Matching a desired minimum direct gap within crystals that contain chlorine

A crystal with a minimum direct gap of 5.08 eV, within 0.10 eV, is sought among 9 crystals that contain chlorine. One candidate at a time is calculated with optB88-vdW in CP2K. The table below gives the formation energy of each candidate. All values come from earlier calculations.

\begin{tabular}{lrr}
\hline
candidate & structure & formation energy (eV/atom) \\
\hline
Ti2BrN2Cl & Pmm2 & -1.79 \\
BaGeCl4 & P4/nmm & -1.96 \\
CsNaYTlCl6 & F-43m & -2.21 \\
CsRbNaYCl6 & F-43m & -2.44 \\
CsKHCl & P4mm & -1.13 \\
KInBrCl & Amm2 & -1.57 \\
Cs2AgSbCl6 & Fm-3m & -1.55 \\
LiCuCl2 & P4/mmm & -1.27 \\
Cs3BrCl2 & P-3m1 & -2.23 \\
\hline
\end{tabular}

Earlier results are available for crystals that contain chlorine. They show that the minimum direct gap mostly falls as the formation energy rises, so a higher formation energy points to a smaller minimum direct gap. This guides the selection.

The search starts with CsNaYTlCl6, which gives 4.29 eV. This result is too low, so the next candidate should have a lower formation energy. It is CsRbNaYCl6, with a formation energy of -2.44 eV/atom, and gives 5.09 eV. This value is within the tolerance. The search ends with this crystal, after two runs.